The target is a volume per atom of 23.079 Å³ for ScAuCl4 (C2/m), with a tolerance of 0.200 Å³. The setting varied is pressure, and each point is calculated with PET-MAD-S 1.6+D3(BJ) in UPET. No settings other than 0, 1.5, 3 and 6 GPa can be run.

At 0 GPa, the first calculation yields 24.911 Å³. Because pressure lowers the volume per atom, a value that is too high points to 3 GPa as the next setting. That run gives 22.046 Å³. A straight line through the last two runs reaches the target at about 1.9 GPa. The nearest available setting is 1.5 GPa, which gives 23.089 Å³. This meets the target within the tolerance, which ends the search.